Question: at which pressure does the lattice parameter c of Sr2HfSnO6 (C2/m) reach 5.74 Å, within 0.01 Å? Answered with MACE-MPA-0 calculations in MACE 0.3.16. Runs are limited to 0, 4, 8 and 12 GPa.

At 0 GPa the calculation gives 5.82 Å. So far the result is too high. Because pressure usually shortens the lattice parameters, the search moves to 4 GPa. The result there is 5.78 Å. On a straight line through the last two runs, the target falls at about 8.0 GPa. The run at 8 GPa, closest to that, gives 5.74 Å. That lies close enough to the target of 5.74 Å, and the search stops here after three runs.